Which of the films that contain silicon reaches a given work function

Among 13 films that contain silicon, the search looks for one with a work function of 4.19 eV (within 0.04 eV). Each candidate is calculated separately with r2SCAN in VASP.

The following table collects the mean nearest-neighbour distance of the candidates, as found in earlier calculations.

| candidate | crystal structure | film | mean nearest-neighbour distance (Å) |
|---|---|---|---|
| NiRuSiGe(010) | Pmn2_1 | 16.5 Å | 2.3574 |
| Hf3Si2(100) | P4/mbm | 10.5 Å | 2.6029 |
| Ni2MoSi3(11-20) | R3m | 7.5 Å | 2.2975 |
| WSi2(0001) | P6_222 | 8.8 Å | 2.4867 |
| CoNiSiGe(110) | Pmm2 | 4.4 Å | 2.3292 |
| CoNiSi3Ge(11-20) | R3m | 7.6 Å | 2.3187 |
| CoPtSi2(010) | Pmc2_1 | 5.9 Å | 2.2621 |
| SrSi2(110) | I4_1/amd | 7.8 Å | 2.6051 |
| NbSiC2(11-20) | R3m | 9.6 Å | 1.9066 |
| Hf2Ni3Si4(110) | Cmce | 9.6 Å | 2.3691 |
| CrSi2(0001) | P6_422 | 8.4 Å | 2.3869 |
| Si3C(11-20) | P3m1 | 10.1 Å | 1.9899 |
| HfPtSi2(010) | Pmn2_1 | 5.7 Å | 2.4589 |

Among films that contain silicon, earlier results suggest that the work function mostly falls as the mean nearest-neighbour distance rises. The search uses this to choose the next candidate. For the first candidate, CoNiSiGe(110), the calculation gives 4.91 eV. To bring the result down, the search picks a crystal with a larger mean nearest-neighbour distance: SrSi2(110) (2.6051 Å). It gives 3.33 eV. A linear estimate from the last two results places the target near a mean nearest-neighbour distance of 2.4549 Å. The closest remaining candidate is HfPtSi2(010), at 2.4589 Å. It gives 4.60 eV. Drawing a straight line through the last two points gives a mean nearest-neighbour distance of roughly 2.5061 Å for the target, and the nearest remaining candidate, WSi2(0001) (2.4867 Å), yields 4.19 eV. This is the crystal that was looked for, found after four runs.